### Screening of crystals that contain molybdenum with respect to volume per atom

The aim was to find which of 11 crystals that contain molybdenum has a volume per atom of 15.54 Å³ to within 0.30 Å³. Candidates were calculated one after another with SevenNet 0.13.0 at the SevenNet-0 level.

The following table gives the known mean atomic mass for each candidate.

\begin{tabular}{lrr}
\hline
candidate & structure & mean atomic mass (u) \\
\hline
NiIrMo6 & Pm-3 & 103 \\
TaWMoN3 & P3m1 & 84 \\
CrMoC2 & P-3m1 & 43 \\
WMoSiC & P31m & 80 \\
TaW3Mo3 & Cm & 146 \\
MoSO & half-Heusler & 48 \\
Nb2Mo2CN3 & P2/m & 54 \\
TiNi2MoSi2 & Pmc2\_1 & 53 \\
Pd7PtMo4 & C2 & 110 \\
TaWMoAs3 & P3m1 & 114 \\
TaNb3Mo2 & P-3m1 & 109 \\
\hline
\end{tabular}

Among crystals that contain molybdenum, a higher mean atomic mass has been found in earlier results to go mostly with a larger volume per atom, and the selection was guided accordingly.

The first candidate was TaW3Mo3, for which a volume per atom of 16.37 Å³ was obtained.

As the value was too high, TaWMoAs3 was taken next because of its lower mean atomic mass of 114 u. A value of 16.85 Å³ was obtained.

The value for TaWMoAs3 runs against the assumed trend and lies further from the target, which shows that more than the mean atomic mass is involved. Further candidates were considered. Since the value exceeded the target, TaNb3Mo2, with a lower mean atomic mass of 109 u, was calculated next, yielding 17.37 Å³.

With TaNb3Mo2, the result departed from the target despite the rule of thumb, so the mean atomic mass is evidently not decisive on its own. The search was then continued. Since the value exceeded the target, TaWMoN3, with a lower mean atomic mass of 84 u, was calculated next, yielding 10.58 Å³.

Fitting a straight line to the last two results pointed to a mean atomic mass of about 102 u. Next was NiIrMo6, with 103 u, the nearest available. Result: 15.36 Å³.

Agreement within the tolerance was thereby obtained, and the search among the crystals was ended after five runs.